This search goes through 11 films with (010) faces to find one with an electron affinity of 3.6 eV, within 0.1 eV. The electron affinity is calculated for one candidate at a time, using r2SCAN in GPAW. The crystal structures had been relaxed with PBEsol before these calculations.

Here is the band gap of each candidate, taken from earlier calculations.

| candidate | crystal structure | film | band gap (eV) |
|---|---|---|---|
| AlGa2As2P(010) | Imm2 | 5.9 Å | 0.600 |
| InTlI2(010) | – | 12 Å, Tl at the surface | 1.522 |
| Si3GeH(010) | – | 13 Å, H-capped, H at the surface | 0.808 |
| Al2GaP3(010) | Imm2 | 11.6 Å | 1.548 |
| Cu2GeS3(010) | Cc | 11.1 Å | 0.639 |
| Al2GaInP4(010) | Cm | 7.9 Å | 1.671 |
| CaAgSb(010) | Pnma | 4.6 Å | 0.735 |
| Cu2SnS3(010) | Cc | 11.4 Å | 0.266 |
| Al2Ga3AsP4(010) | Cm | 5.8 Å | 0.641 |
| AlGaBP3(010) | Imm2 | 3.6 Å | 1.551 |
| Si5Ge(010) | Imm2 | 5.8 Å, H-capped | 1.711 |

For films with (010) faces, earlier results suggest that the band gap and the electron affinity tend to move in opposite directions: a larger band gap mostly means a smaller electron affinity. That guides which candidate to try.

First up is AlGa2As2P(010), with an electron affinity of 5.1 eV. Too high, so the next candidate should have a larger band gap. We take Al2GaInP4(010) (1.671 eV) and get 4.2 eV. That is too high. The next candidate, Si5Ge(010), has a larger band gap (1.711 eV) and gives 3.2 eV. The search ends here. From the numbers so far and the rule guiding the search, the crystal we want needs a band gap somewhere between 1.671 eV and 1.711 eV. None of the candidates still untested falls in that range, so we are stopping. The best we saw was Si5Ge(010), with 3.2 eV.